# Which of the crystals of space group Imm2 has the wanted effective hole mass

This search looks among 10 crystals of space group Imm2 for an effective hole mass of 0.49 mₑ, within 0.02 mₑ, calculating one candidate at a time with r2SCAN in VASP 6.6.1. Values of the band gap from earlier calculations are collected below for all candidates.

```json
[
  {"candidate": "Si5Sn", "band gap (eV)": 0.504},
  {"candidate": "Si7Ge3", "band gap (eV)": 0.693},
  {"candidate": "MgZnCd2Se4", "band gap (eV)": 1.554},
  {"candidate": "Al5P4N", "band gap (eV)": 0.889},
  {"candidate": "Al2InSb3", "band gap (eV)": 1.264},
  {"candidate": "AlIn2SbAs2", "band gap (eV)": 0.399},
  {"candidate": "AlGa2SbAs2", "band gap (eV)": 0.844},
  {"candidate": "Ti2SiSnO8", "band gap (eV)": 2.078},
  {"candidate": "Al3Ga2P4N", "band gap (eV)": 1.089},
  {"candidate": "ZrTiSnPbO6", "band gap (eV)": 1.900}
]
```

The choice is guided by earlier results for crystals of space group Imm2: those with a larger band gap mostly have a larger effective hole mass.

The search begins with AlGa2SbAs2, which gives 0.14 mₑ. Since the result is too low, Al2InSb3 is chosen for its larger band gap (1.264 eV). It gives 0.17 mₑ. Too low. Next comes MgZnCd2Se4, whose band gap is larger at 1.554 eV, and it gives 0.33 mₑ. A straight line through the last two results puts the target at a band gap of about 1.844 eV. Of those left, ZrTiSnPbO6 comes nearest (1.900 eV), and it gives 0.62 mₑ. The search ends without a match. Based on the results so far and the rule guiding the search, the wanted crystal should have a band gap between 1.554 eV and 1.900 eV, but none of the untried candidates falls in that range. The closest result was that of ZrTiSnPbO6, at 0.62 mₑ.